Matching a target band gap within crystals of space group R32

We screen 9 crystals of space group R32 for a band gap of 6.364 eV, allowing 0.100 eV, with sequential r2SCAN+rVV10 calculations in VASP. We relax all crystal structures with PBE before these calculations. The following table gives the known mean atomic mass of each candidate.

```
candidate,mean atomic mass (u)
BaHfAl2O6,47
CaHfAl2O6,37
CO2,15
MgHfAl2O6,35
BaSc2TiO6,37
Ru11W,108
Li2NbBiO6,41
SnO2,50
SrHfAl2O6,42
```

The choice of candidates follows a trend seen in earlier results for crystals of space group R32. In these, a higher mean atomic mass usually comes with a smaller band gap. SrHfAl2O6 comes first, with a calculated band gap of 4.133 eV. A lower mean atomic mass should raise the result, so we calculate CO2, with 15 u, and find 6.402 eV. The crystal thus meets the target of 6.364 eV, and no further candidate is needed.